The question is which biaxial strain in the (0001) plane brings the Fermi velocity of NiPd (P-3m1) to 2.384 ×10⁵ m/s, within 0.020 ×10⁵ m/s. Calculations with PBE in FLEUR answer it. The geometries are PBEsol-relaxed. The available settings are -3, -2, -1 and 0 %. No others can be run.

First setting: 0 %. Result: 2.067 ×10⁵ m/s. The first setting lay at the edge of the range. The resulting value was too low. The search could only continue in one direction. It continued with -2 %. The value there is 2.276 ×10⁵ m/s. The linear estimate from the last two runs is about -3.0 %. The closest setting on offer is -3 %. The result is 2.386 ×10⁵ m/s. This is close enough to 2.384 ×10⁵ m/s. The search is complete.

All runs appear below in the order in which they were made.

| strain (%) | mean Fermi velocity (×10⁵ m/s) |
|---|---|
| 0 | 2.067 |
| -2 | 2.276 |
| -3 | 2.386 |